### Picking one of the crystals of four elements by its elastic constant C12

The task is to find, among 12 crystals of four elements, a crystal whose elastic constant C12 is 39 GPa to within 6 GPa. Each candidate is calculated in turn with SevenNet-l3i5+D3(BJ), using SevenNet.

From earlier calculations we know the mean nearest-neighbour distance of each candidate, and these values are collected in the table that follows.

\begin{tabular}{lrr}
\hline
candidate & structure & mean nearest-neighbour distance (Å) \\
\hline
Mg2AlGa3O8 & R-3m & 1.958 \\
Li2CdGeSe4 & I-42m & 2.440 \\
Zn2SiSnO6 & R3 & 1.883 \\
BiSbTeSe2 & R3m & 2.912 \\
ZnAlTlO4 & R3m & 1.972 \\
GaInCu2O4 & P-3m1 & 1.909 \\
ZnInTlO4 & R3m & 2.099 \\
Cs2SnI3Cl3 & R3m & 2.917 \\
ScAlCu2O4 & P-3m1 & 1.889 \\
Hf2SiGeO8 & I-4 & 1.791 \\
Mg2GeSnO6 & R3 & 1.964 \\
KYI2F2 & R3m & 2.634 \\
\hline
\end{tabular}

Among crystals of four elements, earlier results show that the elastic constant C12 is mostly lower when the mean nearest-neighbour distance is larger, which gives us a sensible order in which to test the candidates. As a first candidate we take ZnInTlO4, which gives 125 GPa. The result lies above the target. Following the rule of thumb, we pick a crystal whose mean nearest-neighbour distance is larger, namely KYI2F2 (2.634 Å), and obtain 23 GPa. A straight line through the last two results puts the target at a mean nearest-neighbour distance of about 2.550 Å. Nearest remaining: Li2CdGeSe4 (2.440 Å), which gives 38 GPa. This is the crystal we wanted, found after three runs.